### Picking one of the crystals of space group R-3m by its mean nearest-neighbour distance

We search 15 crystals of space group R-3m for a mean nearest-neighbour distance of 2.12 Å, allowing a deviation of 0.04 Å. The calculations, one candidate at a time, use MACE-MPA-0 in MACE.

For each candidate we already know the mean atomic mass, as listed below.

| candidate | mean atomic mass (u) |
|---|---|
| Co2Ni4Pt | 78 |
| Ti5C2N3 | 31 |
| FeNi4Pt2 | 97 |
| Sn7Se5S2 | 92 |
| Zr2W3N5 | 80 |
| Sn8Sb4BrCl3 | 101 |
| Ta5W3C8 | 97 |
| ZnPb6S7 | 109 |
| Hf5P4C | 103 |
| Co2NiRh | 70 |
| LuCuO2 | 68 |
| YFe3 | 64 |
| BaSrTe2 | 120 |
| MgGa2Sb2 | 81 |
| Sc3AlN4 | 27 |

Since earlier results for crystals of space group R-3m show that those with a higher mean atomic mass mostly have a larger mean nearest-neighbour distance, we let the mean atomic mass guide our choice.

We start with MgGa2Sb2, whose mean nearest-neighbour distance comes out as 2.72 Å.

Since we are above the target, the next candidate should have a lower mean atomic mass. We choose Ti5C2N3, whose mean atomic mass is 31 u, and get 2.12 Å.

This matches the target of 2.12 Å, so the search stops after two runs.